Which of 10 crystals of space group Pmmn has a maximum zone-centre phonon frequency without LO shift of 240.6 cm⁻¹, within 20.0 cm⁻¹? The maximum zone-centre phonon frequency without LO shift is calculated with MACE-MPA-0 in MACE, one candidate at a time.

The table below lists the candidates together with their bulk modulus, as obtained in earlier calculations.

| candidate | bulk modulus (GPa) |
|---|---|
| InPtSn | 84 |
| TiAlN2 | 247 |
| InAu2Sb | 75 |
| ZrNbC2 | 297 |
| Ru3Sb | 234 |
| VCu3 | 129 |
| HfVN2 | 232 |
| Cu3Sn | 108 |
| Cs3CuGe4 | 18 |
| MgCdO2 | 132 |

The choice of candidates is guided by a trend seen in earlier results for crystals of space group Pmmn, in which a higher bulk modulus is mostly accompanied by a higher maximum zone-centre phonon frequency without LO shift.

For MgCdO2, the first crystal examined, the result is 482.7 cm⁻¹. With the value above the target, Cs3CuGe4 is chosen for its lower bulk modulus of 18 GPa. Its result is 238.2 cm⁻¹. This is the crystal the search was meant to find, and it took two runs to reach it.